The aim here is to find the strain along [1-100] under uniaxial stress at which CoRh (R-3m) attains a volume per atom of 12.16 Å³, to within 0.01 Å³. The answer comes from calculations with PBEsol, run in VASP. Calculations are available only at the following settings: -1, 0, +1 and +2 %.

Starting at 0 % gives a value of 12.21 Å³.

It is well established that stretching a crystal usually gives it more volume. As the current result was too high, the setting −1 % was the sensible next choice, and it returned 12.16 Å³. This meets the target within the tolerance, and two runs were needed in all.